At what biaxial strain in the (001) plane does Zr2HfGeO8 (I-4) reach a minimum direct gap of 6.234 eV, to within 0.010 eV? Calculations with HSE06@PBE in GPAW 26.7.0 answer this. For the structures, we used geometries relaxed with PBEsol. Only the settings -1, -0.5, 0, +0.5 and +1 % are available for runs.

At 0 %, the first value obtained is 6.357 eV.
This is above the target. With only one point, the direction is not yet clear, so we try -1 % next, which gives 6.475 eV.
A straight line through the last two runs reaches the target at about +1.04 %. The nearest available setting is +1 %, which gives 6.228 eV.
That is close enough to the target of 6.234 eV, and the search stops after three runs.